The aim is to identify, among 11 crystals of space group I4/mmm that contain gold, one with a product of resistivity and mean free path of 11.71 ×10⁻¹⁶ Ω m² (within 0.30 ×10⁻¹⁶ Ω m²), calculating candidates one after another with PBE in VASP.

Listed below is the volume per atom for each candidate, as known from earlier calculations.

```
candidate  volume per atom (Å³)
LaAu2Si2                  19.81
Au                        17.93
YAu2                      21.23
CuAuSn                    18.78
CaAu2Si2                  19.28
Au2Pt                     17.07
MnAu2                     16.89
LuAu2                     20.34
YAu2Si2                   18.66
ScAu2                     18.71
YAu2P2                    18.91
```

For crystals of space group I4/mmm that contain gold, earlier results indicate that the product of resistivity and mean free path is mostly larger where the volume per atom is larger. This relation was used to choose candidates. The search opens with YAu2Si2, whose product of resistivity and mean free path comes out at 16.95 ×10⁻¹⁶ Ω m². Too high. A crystal with a smaller volume per atom is chosen, MnAu2 (16.89 Å³), and gives 11.86 ×10⁻¹⁶ Ω m². Hence this crystal is the one being looked for, and no further candidates need to be examined.